**Finding the biaxial strain in the (0001) plane that gives GaSe (R3m) a target maximum zone-centre phonon frequency without LO shift**

At which biaxial strain in the (0001) plane does the maximum zone-centre phonon frequency without LO shift of GaSe (R3m) reach 313 cm⁻¹, within 1 cm⁻¹? We answer this with PBE+D3(BJ) calculations in GPAW. Keep in mind that runs are possible only at -0.75, 0, +0.75 and +1.5 %.

We begin with 0 %, which gives 309 cm⁻¹.

That is too low, and from a single run we cannot tell which way to go. A second run at +1.5 % gives 303 cm⁻¹.

A straight line through the last two runs reaches the target at about -1.00 %. The nearest setting available is -0.75 %, and it gives 313 cm⁻¹.

That is within the tolerance, and the search ends here.

The table below lists every run described above, in the order in which it was made.

| strain (%) | max. phonon at Γ, no LO shift (cm⁻¹) |
|---|---|
| 0 | 309 |
| 1.5 | 303 |
| -0.75 | 313 |